### Finding the share of In replaced by Al that gives In4AsP3 (I2_12_12_1) a target effective hole mass

We determine the share of In replaced by Al at which the effective hole mass of In4AsP3 (I2_12_12_1) reaches 0.308 mₑ within 0.005 mₑ, using PBE calculations in the unnamed plane-wave code. We considered exclusively the values 12.5, 62.5, 87.5 and 100 %.

Starting from 12.5 %, the result is 0.100 mₑ. Here the first setting, taken from one end of the range, gave too low a result. Consequently, the search moves to 87.5 %, which gives 0.308 mₑ. The result agrees with the target of 0.308 mₑ within the tolerance, and the search is complete.